Formation energy among crystals of space group Pmm2

Problem: find one of 13 crystals of space group Pmm2 with a formation energy of -2.6011 eV/atom, allowing 0.1000 eV/atom. Calculations use MACE-MPA-0 in MACE 0.3.16, one candidate at a time.

The mean nearest-neighbour distance of each candidate is known from earlier calculations and is listed below.

| candidate | mean nearest-neighbour distance (Å) |
|---|---|
| ZrHfSiSnO8 | 1.858 |
| Co2AgSn | 2.634 |
| HfTiPb2O6 | 2.059 |
| GeBi2Te2Se2 | 2.835 |
| ZrTiCr2N4 | 2.068 |
| Zr3GeO8 | 1.974 |
| Al3BSb2As2 | 2.441 |
| KSn2BiO6 | 2.166 |
| SiGe | 2.394 |
| ZnIn2Pd | 2.828 |
| HfTa3Se7O | 2.427 |
| Si7Sn | 2.399 |
| AgPd2Sn | 2.831 |

In earlier results for crystals of space group Pmm2, crystals with a larger mean nearest-neighbour distance mostly have a higher formation energy. This rule, which applies to crystals of space group Pmm2, directs the search.

Start with AgPd2Sn. The result is -0.3301 eV/atom. The result exceeds the target. We therefore choose KSn2BiO6, whose mean nearest-neighbour distance is smaller (2.166 Å), and obtain -1.6606 eV/atom. The value exceeds the target, so the choice moves to a smaller mean nearest-neighbour distance. ZrHfSiSnO8 (1.858 Å) gives -2.8648 eV/atom. A straight line through the last two results puts the target at a mean nearest-neighbour distance of about 1.925 Å. Of the remaining candidates, Zr3GeO8 comes nearest (1.974 Å). It gives -2.9766 eV/atom. Contrary to the expected trend, Zr3GeO8 lies further from the target. The mean nearest-neighbour distance alone does not decide the outcome, and we proceed. Because the last result is too low, the search moves to a crystal with a larger mean nearest-neighbour distance, namely ZrTiCr2N4 (2.068 Å). The result is -1.0634 eV/atom. A linear estimate based on the last two runs points to a mean nearest-neighbour distance of about 1.992 Å. HfTiPb2O6, at 2.059 Å, is the nearest remaining choice and gives -2.5927 eV/atom. This crystal is the one sought, and the search ends.